We look for the biaxial strain in the (100) plane that brings the volume per atom of ZrHfCo4Si4 (C2/m) to 13.280 Å³ within 0.020 Å³, using PBE in VASP. Runs are possible at -1, 0, +1 and +2 %, and at no other setting.

The search begins at 0 %, which gives 13.441 Å³. The current result is too high. We use the fact that stretching a crystal usually gives it more volume and choose -1 % as the next setting. This run gives 13.274 Å³. That is close enough to the target 13.280 Å³, and the search ends. It takes two runs in total.